The question addressed here is what biaxial strain in the (0001) plane gives Ga2SeS (P6_3mc) a volume per atom of 24.14 Å³, to within 0.04 Å³. Each step is a calculation with MACE-MPA-0+D3(BJ), carried out in MACE. The available settings are limited to -0.75, 0, +0.75 and +1.5 %.

The search begins at 0 %, which yields 23.63 Å³.

The current value is too low, and stretching a crystal usually gives it more volume. The search therefore continued with +1.5 %, which produced 24.14 Å³. That lies close enough to 24.14 Å³, and the search stops after two runs.